Among 12 crystals that contain rubidium, which one reaches a maximum zone-centre phonon frequency without LO shift of 288.4 cm⁻¹, within 20.0 cm⁻¹? Calculations with PBE in VASP 6.6.1 go through them one at a time. Here is the volume per atom for each candidate, taken from earlier calculations.

```
candidate          structure  volume per atom (Å³)
Rb2TeI6                Fm-3m                47.074
Rb2Te           antifluorite                53.102
RbTaO3                   R3m                13.694
Rb2K2Se3S3                Cm                32.486
Cs2RbInF6              Fm-3m                22.373
RbKLa2Te4               C2/m                40.762
CsRb3H2Br2            I4/mmm                39.690
Rb3PtO2             P4_2/mnm                26.468
Rb2TeCl6               Fm-3m                32.564
RbLi3O2                P-3m1                20.962
RbHgCl3     cubic perovskite                30.843
Rb4SeS4                P-43m                35.306
```

Among crystals that contain rubidium, a larger volume per atom has mostly gone with a lower maximum zone-centre phonon frequency without LO shift in earlier results. That is used here to pick candidates.

The search opens with Rb2Te, and the result is 77.1 cm⁻¹. The result is below the target. Moving to a smaller volume per atom, we try RbKLa2Te4 (40.762 Å³), which gives 138.7 cm⁻¹. Too low, so the next pick has a smaller volume per atom. That is Rb2TeCl6, at 32.564 Å³, and it comes out at 276.7 cm⁻¹. This crystal fits the target, and the search ends here.